**Screening films that contain oxygen for a target electron affinity**

Among 13 films that contain oxygen, we look for one whose electron affinity is 3.51 eV, give or take 0.10 eV, using LAK in VASP to calculate one candidate after another. The structures themselves come from an earlier relaxation with PBE. Each candidate's band gap has been calculated before. The values are as follows.

| candidate | crystal structure | film | band gap (eV) |
|---|---|---|---|
| Al2O3(10-11) | R-3c | 4.0 Å | 3.92 |
| SiGeO4(010) | Cmmm | 9.3 Å | 2.51 |
| Ag2CO3(001) | P2_1/m | 5.0 Å | 1.82 |
| MgHf2O5(010) | Cmcm | 10.3 Å | 3.86 |
| Mg2ZnCdO4(11-20) | R3m | 7.8 Å | 1.68 |
| MgTiO3(0001) | – | 9 Å, Ti at the surface | 2.72 |
| Mg2TiSnO6(0001) | – | 9 Å, Sn at the surface | 2.54 |
| Mg2TiGeO6(0001) | – | 9 Å, Ge at the surface | 3.95 |
| KSeClO3(001) | – | 7 Å, Se at the surface | 1.60 |
| LaAlO3(100) | I4/mcm | 10.8 Å | 4.27 |
| SiO2(0001) | P3_221 | 7.4 Å | 4.07 |
| Ag2SO4(001) | Fddd | 15.3 Å | 1.67 |
| Lu2O3(0001) | – | 12 Å, O at the surface | 4.52 |

Among films that contain oxygen, a larger band gap has mostly gone with a smaller electron affinity in earlier results, and the search uses this to pick candidates.

For LaAlO3(100), the first candidate, the result is 2.19 eV.

Since the result is too low, the search turns to MgTiO3(0001), whose band gap is smaller at 2.72 eV. Its result is 1.91 eV.

Here the rule of thumb fails: MgTiO3(0001) takes the result away from the target. Clearly the band gap is not the whole story, and the search goes on. Since the result is too low, the search turns to KSeClO3(001), whose band gap is smaller at 1.60 eV. Its result is 4.43 eV.

A straight line through the last two results puts the target at a band gap of about 2.01 eV. Of the crystals left, Ag2CO3(001) comes nearest, at 1.82 eV, and gives 4.26 eV.

The last two results, taken along a straight line, suggest a band gap of about 2.79 eV. Among the remaining candidates, Mg2TiSnO6(0001) with 2.54 eV lies closest. Its result is 3.42 eV.

That matches the target of 3.51 eV within the tolerance, so the search ends with this crystal.